## Tuning the volume per atom of Ga8Se5S3 (P3m1) through the biaxial strain in the (0001) plane

We determine, through calculations with PET-MAD-S 1.6+D3(BJ) in UPET, the biaxial strain in the (0001) plane at which the volume per atom of Ga8Se5S3 (P3m1) equals 23.236 Å³ within 0.050 Å³. Only the settings -1, 0, +1 and +2 % were available for the calculations, and any answer must be drawn from them.

The search opens with a run at +1 %, which gives 23.564 Å³. The value so far was too high. Because stretching a crystal usually gives it more volume, the next run used 0 %, which gave 23.203 Å³.

This lies within the tolerance, so the search ends here. Between the calculated points, a value of exactly 23.236 Å³ would correspond to about +0.09 %.